The aim is to find the pressure at which Sn2AsBr (Amm2) has a mean nearest-neighbour distance of 2.854 Å, to within 0.001 Å. Each run uses rVV10 in the unnamed code. Only the settings 0, 0.5, 1, 1.5 and 2 GPa can be computed.

Starting at 0 GPa, the calculation returns 2.875 Å. The current result is too high, and pressure usually brings the atoms closer together. This points to 1 GPa as the next setting. The run there gives 2.864 Å. A straight line through the last two runs reaches the target at about 1.91 GPa. The nearest available setting is 2 GPa, which gives 2.854 Å. This meets the tolerance. The search is complete.

Below, the same runs appear in tabular form, earliest first.

```
pressure (GPa)  mean nearest-neighbour distance (Å)
0                                             2.875
1                                             2.864
2                                             2.854
```